Search for a target Young's modulus among crystals of 5 elements

The aim is to find, among 10 crystals of 5 elements, one with a Young's modulus of 85 GPa to within 4 GPa. Candidates are calculated one after another using PET-MAD-S 1.6 in UPET 0.3.1. Earlier calculations give the mean nearest-neighbour distance of each candidate, as listed below.

```json
[
  {"candidate": "AlGaIn4Sb3As3 (Cm)", "mean nearest-neighbour distance (Å)": 2.61},
  {"candidate": "Al2GaInSbAs3 (P1)", "mean nearest-neighbour distance (Å)": 2.51},
  {"candidate": "GaIn4BAs3P3 (Cm)", "mean nearest-neighbour distance (Å)": 2.33},
  {"candidate": "CsRbSI3Br3 (R3m)", "mean nearest-neighbour distance (Å)": 2.90},
  {"candidate": "ZrHf3SiCN2 (P1)", "mean nearest-neighbour distance (Å)": 2.20},
  {"candidate": "AlInCu2W4O16 (C2)", "mean nearest-neighbour distance (Å)": 1.88},
  {"candidate": "Al2Ga4SbP2N3 (Pm)", "mean nearest-neighbour distance (Å)": 2.07},
  {"candidate": "ZnCdCu4Ge2Te8 (C2)", "mean nearest-neighbour distance (Å)": 2.59},
  {"candidate": "CsRbNa2Be2F8 (P3)", "mean nearest-neighbour distance (Å)": 1.84},
  {"candidate": "Ga2In3SbAsP3 (Pm)", "mean nearest-neighbour distance (Å)": 2.51}
]
```

For crystals of 5 elements, earlier results indicate that the Young's modulus is mostly lower where the mean nearest-neighbour distance is larger. This trend guides the choice.

As a starting point, Al2Ga4SbP2N3 is calculated, giving a Young's modulus of 132 GPa. Since the result exceeds the target, the next candidate is ZrHf3SiCN2, with a larger mean nearest-neighbour distance of 2.20 Å. Its result is 250 GPa. The result for ZrHf3SiCN2 moved away from the target, against the rule of thumb, so the mean nearest-neighbour distance is not all that determines the outcome. The search continues. A larger mean nearest-neighbour distance is needed after this high result, and AlGaIn4Sb3As3, at 2.61 Å, is calculated next, giving 64 GPa. According to a linear estimate from the last two results, the target corresponds to a mean nearest-neighbour distance of about 2.56 Å. The nearest remaining candidate is ZnCdCu4Ge2Te8, at 2.59 Å, which yields 56 GPa. Contrary to the rule of thumb, ZnCdCu4Ge2Te8 gives a value further from the target, which shows that the mean nearest-neighbour distance is not the only factor. Further candidates are calculated. A smaller mean nearest-neighbour distance is needed after this low result, and Al2GaInSbAs3, at 2.51 Å, is calculated next, giving 83 GPa. In total five runs were needed to find the crystal that was looked for.